This search looked for a crystal among 14 crystals that contain barium whose formation energy was -0.7495 eV/atom to within 0.1000 eV/atom. Each candidate was calculated separately with LDA in GPAW 26.7.0. Earlier calculations had already given mean nearest-neighbour distance for every candidate. These values are listed below.

```
candidate,mean nearest-neighbour distance (Å)
BaAgAs (P-6m2),2.867
BaSr2Co3O6 (C2),2.005
Ba2ZnWO6 (Fm-3m),2.112
Ba2ScSbS6 (Fm-3m),2.647
BaAl2C2 (P-3m1),2.253
Ba2TaBiO6 (R-3),2.149
BaNaAs (P-6m2),3.012
Ba4ZrHfSi4O16 (P4),1.818
BaSrZrTiO6 (F-43m),2.137
BaSr2Sn3O6 (C2),2.163
BaCO3 (C2/m),1.554
BaScGeH (P-6m2),2.472
BaAgTeF (P4/nmm),2.716
CsBa2 (P6_3/mmc),4.379
```

Earlier results for crystals that contain barium showed that those with a larger mean nearest-neighbour distance mostly had a higher formation energy. This guided the choice of candidates.

Starting with BaSr2Sn3O6, the result was -2.2779 eV/atom. Since the last result fell short of the target, BaNaAs was tried next, as its mean nearest-neighbour distance of 3.012 Å was larger. It gave -0.7480 eV/atom. Its result lay close enough to the target of -0.7495 eV/atom, so this was the crystal that was looked for.